# The biaxial strain in the (0001) plane at which RbBe2BO3F2 (R32) reaches a target band gap

We look for the biaxial strain in the (0001) plane that brings the band gap of RbBe2BO3F2 (R32) to 5.79 eV within 0.01 eV, using PBEsol in VASP 6.6.1. Runs are possible at -3.6, -2.4, -1.2 and 0 %, and at no other setting.

At -2.4 %, the first calculation yields 5.92 eV.

The value is too high. A single run cannot show the direction, so a second run at -1.2 % follows and gives 6.01 eV.

The last two runs, joined by a straight line, reach the target near -4.1 %. The run at -3.6 %, the nearest setting, returns 5.79 eV.

With this run the target 5.79 eV is met within the tolerance. The search is complete after three runs.